Question: at which biaxial strain in the (0001) plane does the Fermi velocity of TiCuO2 (R-3m) reach 2.03 ×10⁵ m/s, within 0.05 ×10⁵ m/s? Calculations with PBEsol in VASP 6.6.1 are used to find out. Calculations are limited to 0, +1.5, +3 and +4.5 %.

Beginning with 0 %, the value comes out at 3.04 ×10⁵ m/s.

Too high on the first run, which already used an extreme setting. The remaining choices all lie on one side. Trying +3 %: 2.34 ×10⁵ m/s.

A straight line through the last two runs reaches the target at about +4.3 %. The nearest available setting is +4.5 %, which gives 2.05 ×10⁵ m/s.

That is within the tolerance of the target, so the search stops here.